The target is a volume per atom of 15.09 Å³ for Mo (bcc), within 0.02 Å³. The corresponding biaxial strain in the (111) plane is located by a sequence of AM05 calculations in SIESTA. The available runs are restricted to -2.25, -1.5, -0.75 and 0 %, and no intermediate settings can be computed.

The first run, at 0 %, gives 15.32 Å³.
The current value is too high. It is known that stretching a crystal usually gives it more volume. The search therefore moves to -0.75 %, which yields 15.19 Å³.
From a linear estimate based on the last two runs, the target lies at about -1.33 %. The next run is therefore made at -1.5 %, the nearest available setting, and gives 15.09 Å³.
Since this is within the tolerance, the search terminates here, having required three runs.